The aim was to identify, among 11 crystals that contain hafnium, a crystal whose band gap equals 1.0 eV to within 0.2 eV. Calculations at the HSE06 level were run with VASP for one candidate at a time. The geometries used were obtained from a preceding relaxation with r2SCAN.

The mean atomic mass was available for every candidate in advance and is tabulated below.

| candidate | mean atomic mass (u) |
|---|---|
| HfRhP (half-Heusler) | 104 |
| ZrHf2GeO8 (Cm) | 54 |
| HfGaAu (half-Heusler) | 148 |
| Hf3TiSe8 (P1) | 101 |
| Y4ZrHfO10 (Amm2) | 49 |
| ZrHf2GeO8 (C2/m) | 54 |
| Hf2SnPb3O9 (Amm2) | 83 |
| BaHfAs2O8 (P-3m1) | 49 |
| Hf3TiO8 (P-4m2) | 59 |
| HfZn3SnO7 (I4mm) | 50 |
| Li2HfTeO6 (R3) | 42 |

For crystals that contain hafnium, it was found earlier that the band gap is mostly smaller where the mean atomic mass is higher. This trend is used in selecting candidates. The search was started with ZrHf2GeO8 (Cm). Its band gap was found to be 5.4 eV. Since the last result was too high, a candidate with a higher mean atomic mass was taken. For HfRhP (104 u), 1.6 eV was obtained. The value exceeds the target. Accordingly, HfGaAu, whose mean atomic mass is higher at 148 u, was calculated next and yielded 0.8 eV. The target of 1.0 eV is thus met within the tolerance, and the search is concluded after three runs.